# Which of the crystals of space group I4/mmm has the wanted mean nearest-neighbour distance

Task: pick out, from 13 crystals of space group I4/mmm, one with a mean nearest-neighbour distance of 2.541 Å (within 0.020 Å). The mean nearest-neighbour distance comes from MACE-MPA-0 runs in MACE, one crystal per run. We start from the mean atomic mass, which is known for all candidates:

| candidate | mean atomic mass (u) |
|---|---|
| Ge4SnS5 | 57.0 |
| Sr2ZnN2 | 53.7 |
| Gd2CuS4 | 72.3 |
| LaNi2B2C | 48.3 |
| Ba2ZnN2 | 73.6 |
| Co8Pt | 74.1 |
| LuPd2Si2 | 88.8 |
| Ti2Nb2C3N | 41.4 |
| Li2PbSb2O7 | 48.0 |
| SmMn2Si2 | 63.3 |
| Gd2BiO2 | 111.1 |
| LaRu2Ge2 | 97.3 |
| Ca2ZnN2 | 34.7 |

Earlier results for crystals of space group I4/mmm show a pattern. Those with a higher mean atomic mass mostly have a larger mean nearest-neighbour distance. This guides our choice.

We begin with Gd2CuS4. It gives 2.487 Å. A higher mean atomic mass should bring the value up. So we try Ba2ZnN2, at 73.6 u. The result is 2.157 Å. Against the rule of thumb, Ba2ZnN2 takes us further from the target. The mean atomic mass is clearly not the only factor. We keep going. A higher mean atomic mass should bring the value up. So we try Gd2BiO2, at 111.1 u. The result is 2.533 Å. The search ends here. This crystal is the one.